This study searches for the share of Si replaced by Ge that brings the heat capacity at 300 K of NiSi2 (fluorite) to 23.06 J/(K·mol of atoms), to within 0.10 J/(K·mol of atoms), using PBEsol calculations in VASP 6.6.1. Only the settings 0, 37.5, 50, 75 and 100 % were available for the runs.

Starting from 50 %, the first result is 23.29 J/(K·mol of atoms). The first value lies above the target, but with only one point the direction is unclear. A second run at 100 % gives 24.41 J/(K·mol of atoms). A straight line through the last two runs reaches the target at about 40 %. The nearest available setting is 37.5 %, which gives 22.99 J/(K·mol of atoms). This meets the target of 23.06 J/(K·mol of atoms) within the tolerance, so the search stops after three runs.